**Matching a set minimum direct gap within a group of films with (100) faces**

Calculations with r2SCAN in VASP 6.6.1 search 9 films with (100) faces for a minimum direct gap of 3.66 eV, within 0.08 eV. One candidate is calculated at a time.

The mean nearest-neighbour distance of every candidate is known from earlier calculations. It is listed in the following table.

| candidate | crystal structure | film | mean nearest-neighbour distance (Å) |
|---|---|---|---|
| Al2InSb3(100) | I-4m2 | 4.4 Å | 2.65 |
| SrCaTi2O6(100) | I-42m | 5.4 Å | 1.95 |
| Sc3Al2N5(100) | C2/m | 8.8 Å | 2.00 |
| Zn5TeS4(100) | I-4m2 | 7.8 Å | 2.32 |
| ZnSn2O3(100) | C2/m | 8.9 Å | 2.04 |
| Al2InP3(100) | Imm2 | 7.9 Å | 2.36 |
| AlIn2As3(100) | I-4m2 | 4.2 Å | 2.50 |
| Sr2TiSnO6(100) | I4/m | 11.2 Å | 2.05 |
| CdSb2(100) | Pna2_1 | 17.0 Å | 2.81 |

For films with (100) faces, earlier results link a larger mean nearest-neighbour distance with a smaller minimum direct gap in most cases. The choice of the next candidate followed this rule. The first candidate is Sc3Al2N5(100). Its minimum direct gap is 1.21 eV. This lies below the target. A smaller mean nearest-neighbour distance is needed. SrCaTi2O6(100) has 1.95 Å and gives 3.62 eV. This crystal is the one sought. The search needed two runs in total.